We go through 11 crystals that contain antimony one at a time, computing the minimum direct gap with PBE in GPAW, until one lands within 0.040 eV of 0.728 eV.

Earlier calculations give the formation energy for each candidate, listed in the table below.

```
candidate     structure  formation energy (eV/atom)
Na4Ag2SbAs         Amm2                      -0.377
Al3Ga2Sb2As3         Cm                      -0.292
InSbTe3              Cc                      -0.133
K5Sr2Sb3         I4/mmm                      -0.617
GaBSbP             P3m1                      -0.019
NaSbSe2            P2/c                      -0.645
PbBiSbO6           P312                      -1.153
Rb3SbSe4          I-42m                      -0.776
Al2BSbAs2         I-4m2                       0.042
Na4VSbAs4          I222                      -0.337
Li3LaSbP           P3m1                      -0.933
```

Among crystals that contain antimony, a higher formation energy mostly goes with a smaller minimum direct gap, according to earlier results. The search uses this to pick candidates. We start with Na4VSbAs4 and get 1.182 eV. That is too high, so we move to a crystal with a higher formation energy: Al2BSbAs2, at 0.042 eV/atom. It gives 0.294 eV. Linear estimate: a formation energy of about -0.143 eV/atom. Nearest remaining candidate: InSbTe3 (-0.133 eV/atom). Result: 0.717 eV. InSbTe3 yields 0.717 eV, close enough to 0.728 eV. Done after three runs.